Suppose a density of 9.20 g/cm³ is required, within 0.20 g/cm³. Which of 11 crystals of two elements provides it? We calculate candidates one at a time, using the unnamed code with LDA+SOC.

The candidates, with their known mean atomic mass, are:

| candidate | structure | mean atomic mass (u) |
|---|---|---|
| GaN | zinc blende | 41.9 |
| RbCl | CsCl type | 60.5 |
| YHg | CsCl type | 144.7 |
| LaSe | rock salt | 108.9 |
| LaBi | rock salt | 173.9 |
| LaS | rock salt | 85.5 |
| AlCd3 | P-3m1 | 91.1 |
| VPt | P4/mmm | 123.0 |
| GaAs | zinc blende | 72.3 |
| KIr | CsCl type | 115.7 |
| ZnS | wurtzite | 48.7 |

Earlier results for crystals of two elements show that those with a higher mean atomic mass mostly have a higher density. This guides the choice of the next candidate.

1. A first calculation on LaS returns 5.92 g/cm³.
2. Too low, then. Next is VPt, whose mean atomic mass of 123.0 u is higher, and it yields 15.19 g/cm³.
3. A straight line through the last two results puts the target at a mean atomic mass of about 98.8 u. Of the remaining candidates, AlCd3 (91.1 u) comes nearest and gives 7.72 g/cm³.
4. Next, a linear estimate gives a mean atomic mass of about 97.4 u, and LaSe, with 108.9 u, is the closest candidate left. It gives 6.78 g/cm³.
5. Here the rule of thumb fails: LaSe lies further from the target, so more than mean atomic mass matters. The search proceeds. As the value falls short of the target, the next candidate should have a higher mean atomic mass. This is KIr, at 115.7 u, which gives 9.16 g/cm³.

That result matches the target of 9.20 g/cm³, and the search stops after five runs.